We want the strain along [001] under uniaxial stress at which Co2NiS4 (spinel) has a uniaxial stress of −4.763 GPa, give or take 0.500 GPa. The runs below use PBEsol in VASP. The choice is limited to -3, -1.5, +1.5 and +3 %, so any answer has to be one of those.

The run at +1.5 % is the starting point, and it yields 2.664 GPa.

At this point the result is too high. The physics helps here: more stretching needs more tensile stress. So −1.5 % is the sensible next step, and it returns −2.566 GPa.

Fitting a straight line to the last two runs suggests −2.8 %. The closest setting on offer is −3 %, and the result is −4.979 GPa.

That meets the target within the tolerance, and the search ends here.